It is to be determined at which pressure the mean nearest-neighbour distance of BN (wurtzite) reaches 1.5449 Å, within 0.0020 Å. This is answered by calculations with PBEsol in VASP. No setting other than 0, 4, 8 and 16 GPa can be used in a run.

The search is started at 0 GPa, where 1.5600 Å is found.

Because pressure usually brings the atoms closer together and the current value is too high, 4 GPa is chosen for the next run. It yields 1.5548 Å.

A linear estimate places the target at about 11.6 GPa. Since 8 GPa is the nearest setting available, the next run is made there, with a result of 1.5498 Å.

To continue the change that moved the value toward the target, the next run is placed at 16 GPa. The result is 1.5403 Å.

No setting meets the tolerance. The target of 1.5449 Å lies between the results for the neighbouring settings 8 GPa and 16 GPa, but neither result is close enough. The closest is 16 GPa, with 1.5403 Å. A straight line between the two results reaches the target at about 12.1 GPa.